## Crystals of space group P3m1: looking for a chosen effective hole mass

I look for an effective hole mass of 0.30 mₑ, within 0.04 mₑ, among 11 crystals of space group P3m1. The calculations are done with PBE in VASP, one crystal at a time. Here is the minimum direct gap of each candidate, as found in earlier calculations.

| candidate | minimum direct gap (eV) |
|---|---|
| Cs3SbAsCl9 | 2.5 |
| ZrSi2GeO8 | 3.9 |
| Zn5PbS6 | 1.3 |
| MgZnCd2O4 | 0.4 |
| ZnCd2Te2Se | 0.4 |
| Zn2BeHgS4 | 1.1 |
| Y2Al5BN8 | 2.2 |
| YAl2BN4 | 2.1 |
| Mg2Cd2HgS5 | 0.7 |
| Y3Sc2GaN6 | 1.0 |
| Al4InBN6 | 1.3 |

Earlier results tell me that, for crystals of space group P3m1, the effective hole mass mostly follows the minimum direct gap. This guides which candidate I try next. Starting with Zn2BeHgS4, I get 0.58 mₑ. Since the value lies above the target, I choose a crystal with a smaller minimum direct gap. This is MgZnCd2O4 (0.4 eV), which gives 0.33 mₑ. The result lies within the tolerance of the target, which makes this the crystal I wanted.